Calculations with PBEsol in Quantum ESPRESSO are used to find which of 13 crystals of space group Imm2 that contain phosphorus has a Debye temperature of 391 K to within 20 K, treating one candidate at a time. For each candidate, the volume per atom has already been calculated. The values are as follows.

| candidate | volume per atom (Å³) |
|---|---|
| B3SbAsP | 14.19 |
| Al2BAsP2 | 17.95 |
| Al2InAsP2 | 22.69 |
| BaSrLi2P2 | 23.19 |
| AlB2P3 | 14.13 |
| In3Sb2P | 31.15 |
| Al2GaP3 | 20.33 |
| Ga3SbAsP | 23.61 |
| In3SbAsP | 29.18 |
| Al3As2P | 22.00 |
| B3PN2 | 7.64 |
| Al3SbAsP | 23.92 |
| Al2GaSb2P | 25.80 |

Earlier results show a trend for crystals of space group Imm2 that contain phosphorus: those with a larger volume per atom mostly have a lower Debye temperature. Candidates are chosen with this in mind.

The search starts with BaSrLi2P2, for which the calculation gives 353 K. To bring the result up, a candidate with a smaller volume per atom is needed. The next calculation is for Al3As2P, with a volume per atom of 22.00 Å³, and gives 421 K. Since the value exceeds the target, the next candidate should have a larger volume per atom. The calculation for Al2InAsP2, whose volume per atom is 22.69 Å³, gives 377 K. This crystal is therefore the one sought, and the search ends here.